# Screening crystals of space group P-1 that contain oxygen for a target density

Among 16 crystals of space group P-1 that contain oxygen, a crystal with a density of 3.869 g/cm³, within 0.100 g/cm³, is sought. The candidates are calculated individually with MACE-MPA-0 in MACE. Each candidate is listed below together with its known mean atomic mass.

| candidate | mean atomic mass (u) |
|---|---|
| Ba2NaCu2AgO4 | 60 |
| Zn2PHO5 | 27 |
| Sr5Sb3O12 | 50 |
| Li2TiCoO4 | 23 |
| LiZnP2HO7 | 21 |
| TiSi2GeO8 | 25 |
| KLi3PbO4 | 37 |
| Li8WSnO8 | 27 |
| Ti2GeSnO8 | 35 |
| LaYH2O4 | 37 |
| ZnAl3GaCdO8 | 33 |
| CaCd3C4O12 | 31 |
| ZrGe2SnO8 | 40 |
| Ba3Ge2B6O16 | 33 |
| Ca3CdC4O12 | 24 |
| SrCaMg2O8 | 25 |

Previous calculations on crystals of space group P-1 that contain oxygen show that a higher density is mostly found together with a higher mean atomic mass. The next candidate is chosen with this in mind.

Ba3Ge2B6O16 is calculated first. Its density is 4.343 g/cm³. Since the value exceeds the target, the next candidate has a lower mean atomic mass. This is Zn2PHO5 (27 u), which yields 3.933 g/cm³. This is the crystal that was sought, and the search ends here.